The question is at which pressure the lattice parameter c of VO2 (P4_2/mnm) equals 2.693 Å, to within 0.001 Å. It is answered by LDA calculations carried out in VASP 6.6.1. Runs are available only at the following settings: 0, 2.5, 5 and 10 GPa.

Starting at 5 GPa, the result is 2.707 Å. Because pressure usually shortens the lattice parameters, and the value obtained so far is too high, the search moves to 10 GPa. This run gives 2.693 Å. The search is terminated: the tolerance is satisfied after two runs.